### Setting the band gap of SnSe2 (single layer) by biaxial strain in its plane

For SnSe2 (single layer), we look for the biaxial strain in its plane that brings the band gap to 0.677 eV, to within 0.007 eV, using PBEsol calculations in FLEUR MaX-R8.1. For the record, PBE was used to relax the crystal structures before these values were calculated. Runs can be done only at -1.2, 0, +1.2 and +2.4 %, and at no other settings.

First up is 0 %, giving 0.731 eV.

This is too high, and the right direction is not yet known. At +2.4 %, the second run gives 0.811 eV.

A linear estimate from the last two runs points to about -1.6 %. The closest setting we can use is -1.2 %, and it gives 0.680 eV.

Close enough to 0.677 eV, so no further runs are needed.